Target for this search: an extinction coefficient at 193 nm of 0.52, within 0.09, among 8 crystals of space group P4_2/mnm. Candidates are calculated in turn with PBEsol in VASP.

From earlier calculations, band gap is already known for each candidate:

```
candidate	band gap (eV)
KO	1.806
In3Os	0.366
In3Fe	0.165
BeO	7.050
Ta2PdO6	0.000
NaO	2.236
LiO	3.099
BeS	3.109
```

For crystals of space group P4_2/mnm, earlier results indicate that extinction coefficient at 193 nm mostly falls where band gap is larger. The search uses this to pick candidates. Starting with In3Os, the calculation gives 2.52. Too high. Next is LiO, whose band gap of 3.099 eV is larger, with a result of 0.07. From the last two results, a straight line points to a band gap of about 2.597 eV. Closest to that is NaO, with 2.236 eV, which gives 0.50. Here the result is within the tolerance around the target 0.52, so this is the crystal sought.